Among 13 crystals that contain gallium, we want the one that reaches a band gap of 1.562 eV, within 0.090 eV. We compute the band gap with PBE in Quantum ESPRESSO, one crystal after another. Before these calculations, we relax the crystal structures with a different method, PBEsol. We start with what we have, the mean atomic mass of every candidate:

```
candidate           mean atomic mass (u)
GaInP2 (R3m)                       61.62
Sc2Al2GaSb5 (Imm2)                 82.24
Ga3InO6 (R3)                       42.00
YScGaN3 (P3m1)                     40.93
GaIn2N3 (P3m1)                     56.90
AlGa2N3 (Cm)                       34.74
Ga2InBiO6 (P-3m1)                  55.92
Al7GaP8 (R3m)                      31.65
AlGa2InP4 (Pm)                     50.64
AlGa3P4 (P-43m)                    45.01
GaIn2N3 (Cm)                       56.90
Ga3InAs2N2 (Pm)                    62.73
YAl3Ga2N6 (P3m1)                   32.78
```

Here the mean atomic mass helps us. For crystals that contain gallium, earlier results show that a higher mean atomic mass mostly means a smaller band gap, so we pick candidates accordingly.

1. We begin with AlGa2N3 and get 2.598 eV.
2. That lands too high. We choose Ga2InBiO6, which has a higher mean atomic mass of 55.92 u, and get 0.954 eV.
3. If we draw a straight line through the last two points, the target sits near a mean atomic mass of 48.09 u. The closest remaining candidate is AlGa2InP4, at 50.64 u, and it gives 1.309 eV.
4. A straight line through the last two results aims at a mean atomic mass near 46.88 u. So we run AlGa3P4, whose mean atomic mass of 45.01 u is the closest left, and get 1.608 eV.

That matches what we want, so this crystal is our answer.